Using PET-OMAD-S in UPET, we calculate the transverse speed of sound of 11 crystals of space group P3m1 one at a time until we find one that reaches 4.136 km/s within 0.080 km/s.

The mean atomic mass of each candidate is known beforehand and is listed below.

```
candidate,mean atomic mass (u)
Ga5InAs5N,71.0
GaInP2,61.6
AlGa2SbP2,58.4
Al3P2N,26.2
Sc2AlGaN4,30.3
HfNb2CN2,67.4
ZrSi3Ge3C,50.7
In6SbAs4P,95.1
Ga3InAsN3,55.1
NbW2CN2,83.4
MgZn2TeSe2,73.4
```

Since earlier results for crystals of space group P3m1 mostly pair a higher mean atomic mass with a lower transverse speed of sound, we can use the mean atomic mass to steer the search among these candidates.

The first candidate is HfNb2CN2, and the calculation gives a transverse speed of sound of 3.740 km/s.

To raise the result, a candidate with a lower mean atomic mass is selected: AlGa2SbP2 (58.4 u), giving 2.903 km/s.

Contrary to the rule of thumb, AlGa2SbP2 took us further from the target, which shows that the mean atomic mass does not decide everything. The search goes on. Since the value is too low, the search turns to a lower mean atomic mass, choosing Al3P2N (26.2 u). It gives 4.124 km/s.

The result lies close enough to the target of 4.136 km/s, and this crystal is therefore the one sought.